## Target minimum direct gap of Mo4Se3S5 (Pm): search over biaxial strain in the (001) plane

Sought: the biaxial strain in the (001) plane that gives Mo4Se3S5 (Pm) a minimum direct gap of 1.074 eV, within 0.008 eV. All runs were made with PBEsol in GPAW. All calculations were performed on structures previously relaxed with PBE+D3(BJ). No settings other than -2.4, -1.6, -0.8 and 0 % were considered in the calculations.

At 0 %, the first run yields 1.175 eV. A value that was too high was obtained in the first run, which used one of the two extreme settings. The remaining candidates all lay on one side, and −1.6 % was taken next. The result was 1.070 eV. The target 1.074 eV is thereby reached within the tolerance, and no further runs were made. An interpolation between the runs gives about −1.539 % for exactly 1.074 eV.